# Candidates among crystals that contain molybdenum for a specified effective hole mass

The aim is to find, among 10 crystals that contain molybdenum, a crystal with an effective hole mass of 0.60 mₑ, to within 0.04 mₑ. Each candidate is calculated in turn with r2SCAN+rVV10 in VASP 6.6.1. The geometries come from an earlier relaxation with rev-vdW-DF2.

Earlier calculations give the band gap of each candidate:

| candidate | structure | band gap (eV) |
|---|---|---|
| WMoSe4 | Pmma | 0.98 |
| WMoTe2Se2 | P-6m2 | 0.44 |
| WMo3S8 | Pmm2 | 0.96 |
| W3MoSe8 | P-6m2 | 1.00 |
| WMo3Se8 | Imm2 | 0.97 |
| WMo3O8 | P-6m2 | 0.58 |
| WMoO6 | Pmn2_1 | 1.50 |
| WMoO6 | P2_1/m | 1.42 |
| W2Mo2TeSe7 | P3m1 | 0.72 |
| WMoSeS3 | Pm | 1.03 |

Guide for the choice: in earlier results for crystals that contain molybdenum, crystals with a larger band gap have mostly had a larger effective hole mass.

I start with WMo3S8, which gives 0.72 mₑ.

Too high. I pick W2Mo2TeSe7, with a smaller band gap of 0.72 eV, and get 1.43 mₑ.

The result of W2Mo2TeSe7 moved away from the target, against the rule of thumb, so the band gap is not all that counts. Since the value exceeded the target, the next candidate had a smaller band gap. This was WMoTe2Se2 (0.44 eV), which gave 0.64 mₑ.

It matches the target of 0.60 mₑ, and I stop after three runs.